Which of 12 nitrogen-doped crystals has a gap between filled and empty levels of 1.095 eV, within 0.040 eV? We calculate the gap between filled and empty levels one candidate at a time with PBEsol in the unnamed plane-wave code. Earlier calculations give the change in volume per atom of each candidate:

```json
[
  {"candidate": "AlInO3", "crystal structure": "R32", "defect": "N-doped, cell of 40 atoms", "change in volume (%)": 0.488},
  {"candidate": "ZnSnP2", "crystal structure": "I-42d", "defect": "N-doped, cell of 32 atoms", "change in volume (%)": -3.088},
  {"candidate": "Zn2BiSbO6", "crystal structure": "R-3", "defect": "N-doped, cell of 30 atoms", "change in volume (%)": -1.445},
  {"candidate": "MgZnO2", "crystal structure": "R-3m", "defect": "N-doped, −1.5% biaxial strain in the (0001) plane, cell of 52 atoms", "change in volume (%)": 0.239},
  {"candidate": "GeC", "crystal structure": "P3m1", "defect": "N-doped, cell of 40 atoms", "change in volume (%)": 0.002},
  {"candidate": "ZnGa2S4", "crystal structure": "I-4", "defect": "N-doped, cell of 35 atoms", "change in volume (%)": -1.811},
  {"candidate": "SrS", "crystal structure": "rock salt", "defect": "N-doped, cell of 54 atoms", "change in volume (%)": -1.062},
  {"candidate": "TaSbO5", "crystal structure": "Pm", "defect": "N-doped, cell of 28 atoms", "change in volume (%)": 0.313},
  {"candidate": "BaGeB2O6", "crystal structure": "R-3", "defect": "N-doped, cell of 40 atoms", "change in volume (%)": 0.534},
  {"candidate": "Mg4ZnO5", "crystal structure": "Immm", "defect": "N-doped, cell of 50 atoms", "change in volume (%)": 0.304},
  {"candidate": "ZrO2", "crystal structure": "rutile", "defect": "N-doped, cell of 24 atoms", "change in volume (%)": 0.859},
  {"candidate": "Ba2TiSnO6", "crystal structure": "Amm2", "defect": "N-doped, cell of 30 atoms", "change in volume (%)": 0.405}
]
```

The choice is guided by earlier results for nitrogen-doped crystals: where the change in volume per atom is larger, the gap between filled and empty levels is mostly larger as well. The first candidate is N-doped Mg4ZnO5, and its gap between filled and empty levels comes out as 0.058 eV. This is too low, so the next candidate has a larger change in volume per atom: N-doped BaGeB2O6, with 0.534 %. It gives 1.191 eV. The result exceeds the target. We move to a smaller change in volume per atom and take N-doped TaSbO5 (0.313 %), which yields 1.086 eV. This crystal falls within the tolerance and is therefore the match. The search took three runs.